## On the biaxial strain in the (001) plane required for a specified in-plane stress in Sr2TiSnO6 (I4/m)

This section seeks the biaxial strain in the (001) plane for which Sr2TiSnO6 (I4/m) attains an in-plane stress of 6.27 GPa, allowing a deviation of 0.70 GPa. The in-plane stress is calculated with MACE-MPA-0 using MACE 0.3.16. Runs were possible at -2.4, -1.2, +1.2 and +2.4 % only, and the discussion below is confined to these settings.

A first run is made at -1.2 %, yielding -3.41 GPa.

At +1.2 %, the calculation gives 3.12 GPa. This setting was selected because the preceding value was too low and because more stretching needs more tensile stress.

The straight line defined by the last two results crosses the target at roughly +2.4 %. The run at +2.4 %, the nearest setting, gives 5.96 GPa.

This lies within the tolerance, and the search therefore ends after three runs.